This section shows how the biaxial strain in its plane needed for an ionisation energy of 5.196 eV in ZnBi2Te4 (single layer) can be found by calculation. We accept a deviation of 0.020 eV and use HSE06@PBE in GPAW. The geometry of each crystal was fixed in advance by a relaxation with PBE. The available settings are limited to 0, +1.2, +2.4 and +3.6 %, and the answer must be sought among these.

We begin at +2.4 % and obtain 5.403 eV. The value is above the target, but one run alone does not show which way to move. A second run at +3.6 % yields 5.509 eV.

If we draw a straight line through the last two runs, it meets the target at roughly +0.1 %. We therefore take the nearest available setting, 0 %, and obtain 5.201 eV. This lies within the tolerance, and we stop the search at this point.